Calculations with PBEsol in the unnamed code are used to locate the biaxial strain in the (111) plane at which the density of Cu3Pt (Cu3Au type) reaches 12.890 g/cm³ to within 0.020 g/cm³. Runs are limited to -0.75, 0, +0.75 and +1.5 %, and no intermediate settings are available.

We begin at 0 %, which gives 12.986 g/cm³. So far the value is too high. It is known that stretching a crystal usually lowers its density. The search therefore moves to +0.75 %, which gives 12.878 g/cm³. The result is within the tolerance of the target value, so no further runs are needed. Interpolated between the calculated points, 12.890 g/cm³ is reached at about +0.667 %.